For ZrSnSe3S (P3m1), the biaxial strain in the (0001) plane is varied until the minimum direct gap lies within 0.009 eV of 0.958 eV. The minimum direct gap at each setting is calculated with vdW-DF-cx in Quantum ESPRESSO 7.5. The geometries come from a prior relaxation with PBE+D3(BJ). Runs are available only at -1, 0, +1 and +2 %.

At -1 %, the starting point, the result is 0.772 eV.
With the first run at an end of the range and its result too low, the remaining candidates lie on one side. 0 % is run next and gives 0.843 eV.
A linear estimate from the last two runs puts the target near +1.6 %. The closest setting available is +2 %, and it yields 0.959 eV.
The value falls inside the tolerance, and the search ends here.